The search looks among 11 films with (010) faces for one with a band gap of 2.425 eV ± 0.100 eV. Candidates are calculated one by one with PBEsol in Quantum ESPRESSO. The candidates and their mean nearest-neighbour distances, as obtained in earlier calculations, are as follows.

| candidate | crystal structure | film | mean nearest-neighbour distance (Å) |
|---|---|---|---|
| CaC2(010) | C2/c | 6.1 Å | 1.6597 |
| Y2Sc2InN5(010) | Immm | 4.7 Å | 2.2037 |
| Al3Ni(010) | C2/m | 4.2 Å | 2.5889 |
| AlGa2AsP2(010) | Cm | 3.9 Å | 2.3120 |
| TiNb2CN2(010) | Imm2 | 6.5 Å | 2.0965 |
| KClO3(010) | P2_1/m | 8.4 Å | 1.7373 |
| Nb2W3(010) | Fmmm | 4.5 Å | 2.6315 |
| TiMo2(010) | P2_1/m | 11.0 Å | 2.6180 |
| Ta4V(010) | Fmmm | 4.6 Å | 2.6473 |
| Li2TaNbO6(010) | Amm2 | 9.8 Å | 1.8829 |
| Na3PN2O6(010) | Imm2 | 10.5 Å | 1.6082 |

Among films with (010) faces, a larger mean nearest-neighbour distance has mostly gone with a smaller band gap in earlier results, and the search uses this as a guide.

First, TiMo2(010) is calculated. Its band gap is 0.000 eV. Since the value is below the target, the next candidate has a smaller mean nearest-neighbour distance: TiNb2CN2(010) at 2.0965 Å, giving 0.000 eV. Below target, so the search moves to Na3PN2O6(010), with a smaller mean nearest-neighbour distance (1.6082 Å), and obtains 2.376 eV. This value matches the target of 2.425 eV within the tolerance, so the search ends with this crystal.